**Finding the share of Cl replaced by Br that gives HfTiN2Cl2 (P2_1/m) a chosen density**

In this part I wanted to find out at which share of Cl replaced by Br the density of HfTiN2Cl2 (P2_1/m) reaches 5.86 g/cm³, within 0.04 g/cm³. To answer this I ran calculations with PBE+D3(BJ) in GPAW. Runs were possible only at 0, 25, 50, 75 and 100 %, so I had to choose from these values.

My first run, at 75 %, gave 5.65 g/cm³. With the value too low and only one point so far, I needed a second run to see the trend. At 50 % I got 5.44 g/cm³.

From a linear estimate based on the last two runs, the target should be at about 100 %. I ran the closest available setting, 100 %, and got 5.83 g/cm³. Because this result is within the tolerance of the target, I did not need any further runs.

I have collected every run in the following table, keeping the order in which they were done.

\begin{tabular}{lr}
\hline
share replaced (\%) & density (g/cm³) \\
\hline
75 & 5.65 \\
50 & 5.44 \\
100 & 5.83 \\
\hline
\end{tabular}